Screening films with (11-20) faces that contain oxygen for a target ionisation energy

Aim: find which of 10 films with (11-20) faces that contain oxygen has an ionisation energy of 3.85 eV, within 0.20 eV. The ionisation energy is calculated with PBEsol in VASP, one candidate at a time.

Known values of mean nearest-neighbour distance from earlier calculations are given in the table for each candidate.

| candidate | crystal structure | film | mean nearest-neighbour distance (Å) |
|---|---|---|---|
| LuYO3(11-20) | P3m1 | 5.4 Å | 2.104 |
| KBrO3(11-20) | R3m | 5.9 Å | 1.885 |
| BaMgC2O6(11-20) | R-3m | 7.5 Å | 1.496 |
| Cs2O(11-20) | R-3m | 8.3 Å | 2.627 |
| LaCuO2(11-20) | R-3m | 3.8 Å | 1.887 |
| SrCaO2(11-20) | P-6m2 | 5.1 Å | 2.238 |
| AlAuO2(11-20) | R-3m | 7.2 Å | 1.894 |
| GaInCu2O4(11-20) | P-3m1 | 6.3 Å | 1.866 |
| MgZn3O4(11-20) | P3m1 | 4.9 Å | 1.901 |
| ScInO3(11-20) | R3m | 5.1 Å | 1.993 |

Among films with (11-20) faces that contain oxygen, a larger mean nearest-neighbour distance mostly goes with a lower ionisation energy, according to earlier results. We use this to choose the next candidate.

1. Start with AlAuO2(11-20). The run gives 4.61 eV.
2. This is too high. The next choice is ScInO3(11-20), whose mean nearest-neighbour distance is larger, at 1.993 Å. It gives 5.99 eV.
3. This step went away from the target, although the rule of thumb said otherwise. So the mean nearest-neighbour distance does not explain everything. ScInO3(11-20) is set aside, and the search continues. Since the value is too high, the next candidate has a larger mean nearest-neighbour distance. That is Cs2O(11-20), with 2.627 Å. Its result is 2.12 eV.
4. A straight line through the last two results puts the target at a mean nearest-neighbour distance of about 2.344 Å. Closest among those left is SrCaO2(11-20) (2.238 Å), which gives 2.46 eV.
5. This is too low. The next choice is LuYO3(11-20), whose mean nearest-neighbour distance is smaller, at 2.104 Å. It gives 3.94 eV.

This is the crystal we were looking for. No further candidate is needed.